Target density: a search among crystals of space group P-6m2 that contain carbon

This memo tracks a search through 10 crystals of space group P-6m2 that contain carbon for a density of 7.26 g/cm³, within 0.20 g/cm³. Each candidate is run separately with PBEsol in VASP. We already have the mean atomic mass for all candidates, as shown in the table.

```
candidate	mean atomic mass (u)
Ta2WCN2	97.6
HfTiC2	62.6
TiW2CN2	75.9
NbCrC2	42.2
NaIn2TlC2	80.2
TaNb3C4	63.5
Ti4AlGaC2	39.0
Hf6AlSiC4	97.8
TiMo2CN2	46.6
Cr4GaSiC2	41.2
```

Earlier results for crystals of space group P-6m2 that contain carbon show that a higher mean atomic mass mostly goes with a higher density. We use that to guide the choice.

The first candidate is Hf6AlSiC4, and its density comes out at 11.13 g/cm³.

The result is above target, so a lower mean atomic mass is called for. TiW2CN2 has 75.9 u and comes out at 12.67 g/cm³.

That went the wrong way. TiW2CN2 does not follow the rule of thumb, which tells us mean atomic mass is not all that counts. On with the search. Since the value is too high, we try Cr4GaSiC2, which has a lower mean atomic mass of 41.2 u. Result: 6.51 g/cm³.

The straight line through the two most recent results hits the target at about 45.4 u in mean atomic mass. Nearest remaining is TiMo2CN2, at 46.6 u, giving 7.88 g/cm³.

From the last two runs, a linear estimate suggests a mean atomic mass near 44.2 u. NbCrC2 is closest among the rest at 42.2 u, and it comes out at 7.22 g/cm³.

So this is the one, and the search ends here.